Working out the share of Te replaced by S needed for a given density in SrTe (rock salt)

We wanted to find the share of Te replaced by S at which SrTe (rock salt) had a density of 3.78 g/cm³, give or take 0.06 g/cm³. For that we ran PBEsol in the unnamed plane-wave code. Only the settings 0, 25, 50, 75 and 100 % are admissible for the calculations.

Our first try was at 50 %, which came out at 4.39 g/cm³.

Since the result was too high and one run said nothing about the direction, the next run went at 100 %. It came out at 3.74 g/cm³. That was within the tolerance, so we stopped there.